**AlB2N3 (C2/m): lattice parameter b controlled by pressure**

At which pressure does AlB2N3 (C2/m) attain a lattice parameter b of 2.6692 Å, to within 0.0004 Å? This was determined from rev-vdW-DF2 calculations performed with Quantum ESPRESSO 7.5. Calculations are available only at the following settings: 0, 0.5, 1, 1.5 and 2 GPa.

At 0 GPa, the calculation gives 2.6731 Å. It is known that pressure usually shortens the lattice parameters. As the value so far was too high, the search moved to 0.5 GPa, where the result was 2.6710 Å.

Drawing a straight line through the two most recent runs gives an estimate of about 0.93 GPa. The nearest setting available is 1 GPa, which yields 2.6690 Å. The result is within the tolerance, so no further runs were required.